I searched for the biaxial strain in the (010) plane at which the calculated density of AlGaPN (Cm) equals 3.880 g/cm³ within 0.010 g/cm³. All runs used PBE in CP2K 2026.2. Only a fixed set of settings could be run, namely -3, -2, -1 and 0 %.

The starting point was 0 %, where the value came out as 3.794 g/cm³. It is known that stretching a crystal usually lowers its density. Because the current value was too low, this pointed to -2 % as the next setting, and the run there gave 3.903 g/cm³. With the target bracketed by -2 % and 0 %, I chose -1 %, which lies in between, and obtained 3.849 g/cm³. This search found no suitable setting. For the neighbouring settings -2 % and -1 %, the results lie on either side of 3.880 g/cm³, each outside the tolerance. I take -2 %, at 3.903 g/cm³, as the closest, and linear interpolation suggests about -1.6 %.